Here the task is to find the biaxial strain in the (11-20) plane that brings the density of CdSnO3 (R-3) to 6.763 g/cm³, with a tolerance of 0.020 g/cm³. The runs are done with PBEsol in VASP. Keep in mind that the only settings I am able to compute are 0, +1.5, +3 and +4.5 %.

To start, I take 0 % and get 7.098 g/cm³. The value so far is too high. Since stretching a crystal usually lowers its density, I move to +1.5 %, which gives 6.984 g/cm³. The linear estimate from the last two runs is about +4.4 %. The nearest setting I can use is +4.5 %, and there I obtain 6.772 g/cm³. This is near enough to 6.763 g/cm³, and the search is finished.